For FeNi2S4 (spinel), the biaxial strain in the (110) plane was sought at which the density equalled 4.943 g/cm³ to within 0.004 g/cm³. The density was calculated with PET-MAD-S 1.6 using UPET 0.3.1. Only the settings -1.5, -1, -0.5 and 0 % were accessible to the calculations.

At -1.5 %, the initial calculation yielded 5.026 g/cm³.
The current value was too high, and because stretching a crystal usually lowers its density, the search turned to the side this implied. At -1 % the result was 4.997 g/cm³.
A straight line through the last two results reached the target at about -0.07 %. The nearest available setting was 0 %, which gave 4.941 g/cm³.
The value was within the tolerance, so the search concluded after three runs.